The question is at which biaxial strain in the (001) plane the mean nearest-neighbour distance of TiAlAs (Fdd2) reaches 2.671 Å, within 0.006 Å. We answer it with r2SCAN calculations in VASP. Each run must use one of the settings 0, +1.2, +2.4 and +3.6 %. Other settings are not available.

We begin with 0 %, which yields 2.631 Å. Known from physics: stretching a crystal usually moves its atoms apart. With the current value too low, the search moves to +2.4 % and obtains 2.687 Å.

The last two runs, joined by a straight line, point to roughly +1.7 %. At +1.2 %, the nearest setting available, the result is 2.659 Å. No available setting meets the tolerance. The target of 2.671 Å falls between the results for the neighbouring settings +1.2 % and +2.4 %, yet both miss it by too much. Closest is +1.2 %, which gave 2.659 Å. Interpolating linearly between the two results, the target would be reached at about +1.7 %.